**Selection among crystals that contain bismuth by band gap**

The aim is to identify, among 11 crystals that contain bismuth, a crystal whose band gap is 0.7 eV within 0.1 eV. Candidates are calculated sequentially with PBE+D3(BJ), using Quantum ESPRESSO. Structural relaxation preceded the calculations and was carried out with PBE.

The following table lists the mean atomic mass, already known, for each candidate.

```
candidate,structure,mean atomic mass (u)
Na2BiSbSeS3,Imm2,69
Bi4PClO4,C2/m,97
AlGaBi2,P-4m2,129
SrAuBi,P6_3/mmc,165
GaBiO3,R-3c,65
Rb2Mg2BiSb,P4mm,92
CuBiTe2,R3m,132
Bi2SeO2,I4/mmm,106
TlBiSeO,P4/mmm,127
GaInBi2O6,P-6m2,70
Bi2Sb2PClO4,Cm,79
```

Earlier results show that for crystals that contain bismuth the band gap is mostly smaller when the mean atomic mass is higher. The choice of candidates follows this trend.

The search begins with Bi4PClO4, which gives 0.5 eV.

Since the value falls short of the target, the search moves to a lower mean atomic mass and takes Bi2Sb2PClO4 (79 u). Its result is 1.2 eV.

Joining the two latest results by a straight line gives a mean atomic mass of roughly 92 u for the target. Among those left, Rb2Mg2BiSb, with 92 u, lies nearest. Its result is 0.7 eV.

The value is within the tolerance of the target, so this is the crystal that was looked for, and three runs were needed.